The target is a volume per atom of 14.489 Å³ for AlPt3 (Cu3Au type), with a tolerance of 0.020 Å³. Runs with MEAM in LAMMPS 22 Jul 2025 are made at different values of the biaxial strain in the (110) plane until it is met. Calculations are available only at -1.6, -0.8, 0, +0.8 and +1.6 %.

The first setting tried is +0.8 %. It gives 14.588 Å³.
Because stretching a crystal usually gives it more volume, the search can respond to a value that is too high in a definite way. It continues with -0.8 %. That run gives 14.391 Å³.
Fitting a straight line through the last two runs suggests about 0.00 %. At 0 %, the nearest available setting, the value is 14.484 Å³.
This meets the target of 14.489 Å³ within the tolerance. Three runs were needed in total.